Which of 12 crystals that contain tin has a formation energy of −0.5613 eV/atom, within 0.0300 eV/atom? We answer this by calculating candidates one by one with PBE+D3(BJ) in the unnamed code.

We begin from the volume per atom of each candidate, known from earlier calculations and shown in the table below.

| candidate | structure | volume per atom (Å³) |
|---|---|---|
| VSn3S8 | Pmm2 | 20.460 |
| VMo2SnS8 | P-6m2 | 18.186 |
| ZrSnS4 | P-3m1 | 22.160 |
| TiSnTe4 | P2/m | 28.668 |
| TaSnSe4 | P2/m | 24.205 |
| SiGe2SnSe4S4 | Pm | 21.317 |
| GeSnSe3S | Cm | 23.079 |
| SnTeSe | P3m1 | 27.084 |
| CdSnO2 | P4mm | 17.034 |
| Zr2TiSnN4Cl4 | Fmm2 | 18.979 |
| TiNb2SnS8 | P3m1 | 19.376 |
| TiSnSe4 | P-3m1 | 23.232 |

For crystals that contain tin, a larger volume per atom mostly goes with a higher formation energy, as earlier results show. We use this to choose among the candidates.

We begin with ZrSnS4, which gives −1.1114 eV/atom.

This is too low, so we turn to a crystal with a larger volume per atom: SnTeSe, with 27.084 Å³. It gives −0.2154 eV/atom.

From a linear estimate based on the last two candidates, a volume per atom of about 25.183 Å³ should meet the target. The nearest remaining crystal is TaSnSe4, with 24.205 Å³, and its result is −0.5428 eV/atom.

This crystal is the one we were looking for, found after three runs.